Target: a density of 5.535 g/cm³ for Ga4Sb3P (P-43m), within 0.008 g/cm³. The setting varied is strain along [111] under uniaxial stress, and each run uses HISS in the unnamed code. The available settings are limited to -4.5, -3, -1.5 and 0 %.

A first run at 0 % yields 5.384 g/cm³. With the result too low and given that stretching a crystal usually lowers its density, the search moves to -1.5 %: 5.436 g/cm³. A linear estimate from the last two runs puts the target near -4.4 %. The closest setting available, -4.5 %, gives 5.537 g/cm³. This is within the tolerance, so the search ends.